We search for the pressure that brings the change in volume per atom of ZrO2 (fluorite) to -2.08 % within 0.30 %, using PET-OMAD-S in UPET. The available runs cover 4, 8, 12 and 16 GPa and no settings in between.

The search begins at 4 GPa, which gives -1.55 %.
The search opens at the extreme end of the range, and the result there is too high. That leaves settings on one side only. We run 8 GPa next and obtain -2.96 %.
No setting meets the tolerance. The target of -2.08 % lies between the results for the neighbouring settings 4 GPa and 8 GPa, but neither result comes close enough. The nearer one is 4 GPa, with -1.55 %, and a straight line between the two results reaches the target at about 5.5 GPa.